The task is to find a crystal with a formation energy of −1.89 eV/atom, within 0.09 eV/atom. There are 12 crystals that contain tin to choose from. We calculate them one by one with PBE+U in VASP.

The volume per atom of every candidate is known from earlier calculations. Here they are.

```
candidate,volume per atom (Å³)
GdCu9Sn4 (I4/mcm),16.7
RbCoSn3O8 (Cm),13.4
K10EuSn12 (I-43m),39.3
V4Sn2O9F2 (C2/m),12.7
Gd2Ge6Sn (C2/m),22.8
CrSnBO5 (P3_121),13.3
Eu2Pt2Sn (P4/mbm),24.9
Gd6Ga8Rh7Sn8 (Fm-3m),20.0
Gd3Zr2AlSn3 (P6_3/mcm),25.1
Gd6Mg17Sn6C (Fm-3m),23.8
Gd3Ru6Sn2B2 (P-62m),18.3
V3SnO7 (P2_1/m),12.2
```

Among crystals that contain tin, a larger volume per atom mostly goes with a higher formation energy. Earlier results show this. It guides our choice. The search begins with Gd6Ga8Rh7Sn8, which gives −0.59 eV/atom. This is too high. So we pick a crystal with a smaller volume per atom: V3SnO7, with 12.2 Å³. It gives −2.29 eV/atom. A linear estimate through the two most recent results gives a volume per atom of about 14.0 Å³. Of the candidates still available, RbCoSn3O8 lies nearest at 13.4 Å³, and its result is −1.92 eV/atom. The result is close enough to −1.89 eV/atom, and the search stops here.